Screening point defects in crystals that contain scandium by maximum gap near the Fermi level

This memo tracks a search through 12 point defects in crystals that contain scandium for a maximum gap near the Fermi level of 0.402 eV, within 0.100 eV. Each candidate is run separately with PBEsol in Quantum ESPRESSO. We already have the distance to the site's neighbours of every candidate from earlier calculations. The table sums it up.

```
candidate   crystal structure                      defect  mean distance to neighbours (Å)
La2ScAlO6                 R-3  Cd-doped, cell of 40 atoms                             2.15
Sc3PO7                    R3m                     7.14% F                             1.71
Sc3InO6                    Cm                    16.7% Zn                             2.17
YScInN3                  Imm2  Ba-doped, cell of 30 atoms                             2.56
ScN               zinc blende                     3.7% Mg                             2.14
ScAlP2                   P3m1                    5.56% Si                             2.57
Sc2Ni2BiSb                R3m                      25% Se                             2.58
ScAsO4               I4_1/amd                    16.7% Si                             1.64
ScAlO3                    R32  In-doped, cell of 40 atoms                             2.15
Sc3In2N5                 C2/m                     6.67% C                             2.27
ScAlIn2O6                  R3                    12.5% Ge                             2.17
Sc2Ge2O7                 C2/m  Se-doped, cell of 33 atoms                             2.24
```

For point defects in crystals that contain scandium, earlier results point to a trend: as the distance to the site's neighbours goes up, the maximum gap near the Fermi level mostly goes down. So a larger distance to the site's neighbours suggests a smaller maximum gap near the Fermi level, and we pick accordingly. For the first candidate, Sc3In2N5 with 6.67% C, the maximum gap near the Fermi level is 1.180 eV. The result is above target, so a larger distance to the site's neighbours is called for. Ba-doped YScInN3 has 2.56 Å and comes out at 1.156 eV. Since the value is too high, we try Sc2Ni2BiSb with 25% Se, which has a larger distance to the site's neighbours of 2.58 Å. Result: 0.236 eV. The result is below target, so a smaller distance to the site's neighbours is called for. ScAlP2 with 5.56% Si has 2.57 Å and comes out at 0.822 eV. No hit this time. With a target of 0.402 eV and the rule we searched by, the distance to the site's neighbours we need lies between 2.57 Å and 2.58 Å, and none of the untried candidates falls inside it. This is after four runs. The closest value on record is Sc2Ni2BiSb with 25% Se's, 0.236 eV.